### Biaxial strain in the (001) plane as a control on the in-plane stress of CoPd (Pmma)

The task was to find the biaxial strain in the (001) plane that brought the in-plane stress of CoPd (Pmma) to 11.0 GPa, within 1.0 GPa. Calculations were done with MEAM in LAMMPS. The available runs covered -3, -1.5, +1.5 and +3 % and no other settings.

Starting at +3 %, we obtained 14.0 GPa.

-1.5 % came next and gave -9.5 GPa. It was chosen because the value had been too high and more stretching needs more tensile stress.

The results at -1.5 % and +3 % bracketed the target. A run at +1.5 %, between the two, gave 7.8 GPa.

The search ended without a match. +1.5 % and +3 % were adjacent settings whose results bracketed 11.0 GPa, yet both fell outside the tolerance. +3 % came closest with 14.0 GPa. Linear interpolation put the target at roughly +2.3 %.

The runs described above are summarised below in chronological order.

| strain (%) | in-plane stress (GPa) |
|---|---|
| 3 | 14.0 |
| -1.5 | -9.5 |
| 1.5 | 7.8 |